## Finding the share of Zn replaced by Cd that gives ZnTe (zinc blende) a target density

For ZnTe (zinc blende), find the share of Zn replaced by Cd that gives a density of 5.856 g/cm³, within 0.006 g/cm³. Method PBEsol, program GPAW 26.7.0. The settings are limited to 0, 25, 50, 75 and 100 %.

Start at 75 %, giving 5.876 g/cm³. Too high, and the direction is not yet known, so a second run at 50 %: 5.854 g/cm³. That meets the target of 5.856 g/cm³ within tolerance after two runs. Search complete. By interpolation between runs, 5.856 g/cm³ itself lies at about 52.3 %.